**Searching crystals of four elements for a chosen shear modulus**

Which of 10 crystals of four elements has a shear modulus of 56.38 GPa, within 2.00 GPa? We calculated the shear modulus one candidate at a time with PET-OMat-S in UPET. Earlier calculations provide the volume per atom for the candidates, as summarised in the table.

\begin{tabular}{lr}
\hline
candidate & volume per atom (Å³) \\
\hline
Sc2AlIn3N6 (P31m) & 14.544 \\
AlInAsP (Pmm2) & 24.823 \\
SrEuSiGe3 (Imm2) & 24.257 \\
Ta3SbN4O4 (Cm) & 13.813 \\
CoNi2RuSi8 (P4/mmm) & 13.653 \\
Y2ZnP2Br2 (R3m) & 28.084 \\
LiLa2NiSb4 (P-4m2) & 24.996 \\
Fe3Ni4Pd2Pt3 (Pmm2) & 13.138 \\
KHf2FeO6 (Pmmm) & 14.523 \\
HfTaNb2N4 (P4mm) & 11.139 \\
\hline
\end{tabular}

In earlier results for crystals of four elements, the shear modulus was mostly lower where the volume per atom was larger. The search uses this as a guide.

A first calculation for Ta3SbN4O4 yields a shear modulus of 71.93 GPa.

The result exceeds the target, so the next choice was Sc2AlIn3N6, with its larger volume per atom of 14.544 Å³. It gives 57.18 GPa.

Sc2AlIn3N6 meets the target with 57.18 GPa, after two runs in total.